Here the task is to find the biaxial strain in the (11-20) plane that brings the in-plane stress of LaCuO2 (R-3m) to 4.09 GPa, with a tolerance of 0.50 GPa. The runs are done with PBEsol in the unnamed code. For this question I work with the settings -3, -1.5, +1.5 and +3 % only, because those are the ones at which a run can be done.

To start, I take +3 % and get 5.54 GPa. The value so far is too high. Since more stretching needs more tensile stress, I move to +1.5 %, which gives 2.85 GPa. Between +1.5 % and +3 % there is no further setting to try, and the target 4.09 GPa lies between their results. Neither result is within the tolerance. I take +1.5 % as the closest, giving 2.85 GPa, and estimate by a straight line that +2.2 % would hit the target.